Goal: the share of P replaced by Sb at which BP (wurtzite) has a mean nearest-neighbour distance of 1.98 Å, within 0.01 Å. Calculations with r2SCAN+D3(BJ) in the unnamed plane-wave code. Runs are possible only at 0, 16.7, 66.7, 83.3 and 100 %.

At 66.7 % the result is 2.05 Å.
Above target, direction unknown. Second run at 83.3 %: 2.12 Å.
The step went the wrong way, so next is 16.7 % on the other side: 1.98 Å.
That meets the target of 1.98 Å within tolerance after three runs. Search complete.

The table lists each run in sequence.

```
share replaced (%)  mean nearest-neighbour distance (Å)
66.7                                               2.05
83.3                                               2.12
16.7                                               1.98
```